## Finding the share of Ti replaced by Hf that gives Ti3VO8 (C222) the wanted mean nearest-neighbour distance

The target is a mean nearest-neighbour distance of 1.94 Å for Ti3VO8 (C222), within 0.01 Å, and the setting to be found is the share of Ti replaced by Hf. All runs use LDA in SIESTA. Only the settings 0, 33.3, 66.7 and 100 % can be used for the calculations.

A first run at 100 % gives 1.97 Å. The starting setting sat at the edge of what is available, and the value it produced is too high. That leaves only settings on one side. Running 66.7 % next gives 1.94 Å. That result is close enough to 1.94 Å, and the search stops.